At which thickness of a film with (10-10) faces does the mean nearest-neighbour distance of ZrSiC2 (P6_3mc) reach 1.9207 Å, within 0.0020 Å? Calculations with PBEsol in GPAW answer this. We can run at 5.7, 8.5, 11.4 and 14.2 Å. No other settings are possible.

We start at 5.7 Å. The result is 1.9029 Å. The first run sat at the edge of the available settings. Its value came out too low. All remaining candidates lie on one side, and 8.5 Å is next. It yields 1.9221 Å. This falls within the tolerance of the target value, 1.9207 Å. The search ends after two runs.